Sought is the biaxial strain in the (0001) plane at which AlGaO3 (R3c) has a band gap of 6.3 eV, within 0.1 eV. Calculations with PBE0 in the unnamed plane-wave code are used. All structures had been relaxed with LDA before the values were calculated. Only 0, +1.2, +2.4 and +3.6 % are supported as settings for new runs.

A first run is made at +1.2 %, giving 6.6 eV. The value is too high. To find which way to go, a run at +3.6 % is made, giving 5.9 eV.

A linear estimate from the last two runs puts the target near +2.2 %. At +2.4 %, the closest setting available, 6.3 eV is obtained. The target of 6.3 eV is thus met within the tolerance, and the search is concluded after three runs.